# Identifying a crystal with a given density of states near the Fermi level among crystals of space group Pmn2_1

Which of 12 crystals of space group Pmn2_1 has a density of states near the Fermi level of 0.637 states/eV per atom (tolerance 0.020 states/eV per atom)? Candidates are evaluated sequentially with LDA in Quantum ESPRESSO. The calculations used structures relaxed at the PBE level.

The following table lists the known mean atomic mass of each candidate.

| candidate | mean atomic mass (u) |
|---|---|
| FeCoB2 | 34 |
| NiPdGe2 | 78 |
| TiAlPdAs | 64 |
| NiIrSi2 | 77 |
| AlNi2Sb | 67 |
| TiPdSi2 | 53 |
| NiPdSi2 | 55 |
| AlCo2Sb | 67 |
| AlCu2Sb | 69 |
| ScNbB2 | 40 |
| CoPdB2 | 47 |
| PdPtSiGe | 101 |

Earlier results for crystals of space group Pmn2_1 show that a higher mean atomic mass mostly accompanies a lower density of states near the Fermi level. This trend guides the choice of candidates. For AlCu2Sb, the first candidate, the calculated density of states near the Fermi level is 0.330 states/eV per atom. The last value lies below the target. Moving to a lower mean atomic mass, ScNbB2 (40 u) is calculated, and 0.599 states/eV per atom is obtained. Linear estimate: mean atomic mass of about 36 u. Among the remaining candidates, FeCoB2 (34 u) is nearest and yields 0.641 states/eV per atom. FeCoB2 meets the target with 0.641 states/eV per atom (target 0.637 states/eV per atom), after three runs.